## A search of crystals of space group P4mm that contain nickel for a specified density

The task was to identify which of 12 crystals of space group P4mm that contain nickel has a density of 8.18 g/cm³ within 0.02 g/cm³. The density was computed successively for individual candidates with MEAM in LAMMPS 22 Jul 2025. The mean atomic mass of each candidate is already known and is listed below.

| candidate | mean atomic mass (u) |
|---|---|
| MnCo2Ni | 57.9 |
| MnFeNi2 | 57.0 |
| MnFeCo3Ni3 | 58.0 |
| Fe3Co3Ni4 | 57.9 |
| Fe4CoNi3 | 57.3 |
| Mn3Co3Ni4 | 57.6 |
| FeCoNi2 | 58.0 |
| NiPd | 82.6 |
| MnFe2Ni | 56.3 |
| Fe2CoNi | 57.3 |
| Mn2Fe2CoNi | 56.5 |
| MnFeCoNi | 57.1 |

Earlier results establish a tendency within crystals of space group P4mm that contain nickel: those with a higher mean atomic mass mostly have a higher density. The candidates were chosen with this in mind.

The calculation for MnFe2Ni, taken first, gives 7.95 g/cm³. Since the result is too low, MnFeCo3Ni3, whose mean atomic mass is higher at 58.0 u, was calculated next, giving 8.57 g/cm³. Linear estimation from the two most recent results points to a mean atomic mass of about 56.9 u. Among the remaining crystals, MnFeNi2, with 57.0 u, is closest and gave 8.19 g/cm³. This agrees with the target of 8.18 g/cm³ within the tolerance, so this crystal is the one sought, identified after three runs.